**The thickness of a film with (10-10) faces at which AlInCu2O4 (P-3m1) attains a chosen minimum direct gap**

For AlInCu2O4 (P-3m1), we searched for the thickness of a film with (10-10) faces that brings the minimum direct gap to 0.88 eV, allowing a deviation of 0.02 eV, using PBEsol as implemented in the unnamed plane-wave code. Runs are available at 5.3, 8, 10.6 and 13.3 Å and at no other settings.

At 5.3 Å, the starting point, the result is 1.18 eV. Because the first run was already at a limit of the range and came out too high, the remaining choices all fall on one side. 10.6 Å was next in line and produced 0.87 eV. This is within the tolerance of the target value, so the search ends here after two runs.